**A search over the pressure for a target volume per atom in Al3AsP2 (P3m1)**

The question here is at which pressure the volume per atom of Al3AsP2 (P3m1) reaches 20.761 Å³, within 0.050 Å³. Calculations with PBEsol in VASP 6.6.1 answer it. One thing to be aware of is that the setting cannot be varied freely. Runs are possible at 0, 1, 2 and 4 GPa and at no other values.

The first run, at 0 GPa, gives 21.253 Å³.
The current result is too high, and pressure lowers the volume per atom. Putting those two together, the next setting to try was 1 GPa. It gave 21.001 Å³.
The last two points, joined by a straight line, hit the target at about 2.0 GPa. The nearest setting to that is 2 GPa, which comes out at 20.763 Å³.
That is within the tolerance, so the search stops here.

Here are the same runs again as a table, in the order they were done.

```
pressure (GPa)  volume per atom (Å³)
0                             21.253
1                             21.001
2                             20.763
```